We look for a crystal with a Debye temperature of 259 K, allowing 20 K, among 13 crystals of 5 elements. One candidate at a time is calculated with MACE-MPA-0 in MACE. Each candidate's mean atomic mass is known from the start and appears in the following table.

| candidate | mean atomic mass (u) |
|---|---|
| ZrTiV2Co4Si4 (Pm) | 49 |
| LaNbAlPbO6 (F-43m) | 56 |
| Al3B3Bi2SbAs3 (Cm) | 73 |
| TiSi2Ge4SnO16 (Pmm2) | 32 |
| Cd2Bi2S4IBr (Cm) | 98 |
| MgCdHg2Te3S (Pm) | 119 |
| Si4Ge3SnPb3C5 (Pm) | 71 |
| Hf4TiSi2SnO16 (P-4m2) | 50 |
| BaSrTiSnO6 (F-43m) | 49 |
| Sc3Al3Ga5BN12 (P31m) | 31 |
| ScAl2CNO (R-3m) | 23 |
| SrLi8MgB4O12 (P2/m) | 15 |
| Y2Re4SiGeC2 (Amm2) | 105 |

For crystals of 5 elements, previous results suggest a simple guide: where the mean atomic mass is higher, the Debye temperature is mostly lower. The candidates are picked with this in mind. For LaNbAlPbO6, the first candidate, the calculated Debye temperature is 405 K. The value is too high. A higher mean atomic mass should help, so Al3B3Bi2SbAs3 (73 u) is next. Its result is 276 K. This crystal is the one that was looked for, so the search ends here.